**Thickness of a film with (100) faces as a means of fixing the mean nearest-neighbour distance of V2SeS (Pmmn)**

Aim: to find the thickness of a film with (100) faces at which the mean nearest-neighbour distance of V2SeS (Pmmn) reaches 2.2892 Å, within 0.0004 Å. Method: PBEsol calculations in GPAW. Calculations can be carried out at the following settings only: 4.8, 6.4, 8 and 9.6 Å.

An initial run at 6.4 Å returns 2.2883 Å. With the result below the target and only one point available, a probe at 8 Å follows and yields 2.2894 Å. The value is within the tolerance, which ends the search after two runs.